Among 10 crystals of three elements, we want one with a density of 3.511 g/cm³, give or take 0.200 g/cm³. The calculations use PBE+D3(BJ) in the unnamed plane-wave code and treat one candidate per run. We already have the mean atomic mass for all candidates, as listed here.

\begin{tabular}{lr}
\hline
candidate & mean atomic mass (u) \\
\hline
ScGaTe3 (P3m1) & 99 \\
NbWS4 (P-6m2) & 67 \\
ZnCdCl4 (C2/m) & 53 \\
Zr5Se3S7 (P3m1) & 61 \\
TaWS4 (P-6m2) & 82 \\
WTeS (Pm) & 114 \\
Ga4Se3S3 (P2/m) & 61 \\
RuWO4 (P-6m2) & 58 \\
LiPtSb3 (I4mm) & 113 \\
CaMgCl4 (C2/m) & 34 \\
\hline
\end{tabular}

In earlier results for crystals of three elements, the density has mostly been higher where the mean atomic mass is higher, so the mean atomic mass serves as a guide for picking candidates.

The first candidate is RuWO4, and its density comes out as 8.297 g/cm³.

The result is above the target. We move to a crystal with a lower mean atomic mass, CaMgCl4 at 34 u, and obtain 2.296 g/cm³.

Too low, so we choose a higher mean atomic mass. The next candidate is ZnCdCl4 (53 u), which gives 3.807 g/cm³.

After three runs, the workflow stops without finding a suitable crystal. The earlier results and the search rule point to a mean atomic mass between 34 u and 53 u. No candidate left to try lies in that interval, and the nearest value we obtained was 3.807 g/cm³, for ZnCdCl4.